The share of La replaced by Y at which the volume per atom of La3AlO6 (Cmc2_1) attains 12.89 Å³, to within 0.10 Å³, is to be determined. For this purpose, calculations are carried out with PBEsol using VASP. The settings open to calculation are restricted to 0, 33.3, 66.7, 83.3 and 100 %.

The first run, at 66.7 %, gives 13.58 Å³. Because the value is too high and the direction of the required change is not yet known, a second calculation is performed at 33.3 %. The result is 14.65 Å³. From a straight line through the two most recent results, the target is expected at about 88 %. At 83.3 %, the closest setting available, 13.21 Å³ is obtained. A linear estimate from the last two runs places the target at about 94 %. The run is therefore made at 100 %, the nearest available setting, and yields 12.84 Å³. With this result the target of 12.89 Å³ is reached within the tolerance, and the search is ended.